### Protocol: selecting one of the crystals that contain arsenic by its effective electron mass

Using VASP with PBE+D3(BJ), I determine which of 10 crystals that contain arsenic has an effective electron mass of 1.09 mₑ, to within 0.06 mₑ, by calculating one candidate after another. Earlier calculations give the following band gap for the candidates.

| candidate | band gap (eV) |
|---|---|
| GaCuAsCl (I2_12_12_1) | 0.35 |
| As5P3O12 (P1) | 3.02 |
| HfTiAs2Br2 (Pm) | 0.94 |
| SbAsF6 (Pm) | 4.68 |
| AsPN2Cl4 (Cm) | 2.90 |
| MoAsF (R3m) | 1.07 |
| AlGa2BAs4 (Pm) | 0.53 |
| LiAsO2 (P4mm) | 1.23 |
| As4SeS5 (Cm) | 0.79 |
| Nb2PbAs2O9 (I4/mmm) | 1.28 |

I guide the choice by a trend seen in earlier results for crystals that contain arsenic: those with a larger band gap mostly have a larger effective electron mass.

For the first candidate, As4SeS5, the result is 0.29 mₑ. The last value is too low. I continue with Nb2PbAs2O9, whose band gap of 1.28 eV is larger, and get 0.46 mₑ. Drawing a straight line through the last two results gives a band gap of about 3.10 eV for the target. Of those left, As5P3O12 is closest, at 3.02 eV. The result is 1.13 mₑ. That matches the target of 1.09 mₑ within the tolerance, and I stop after three runs.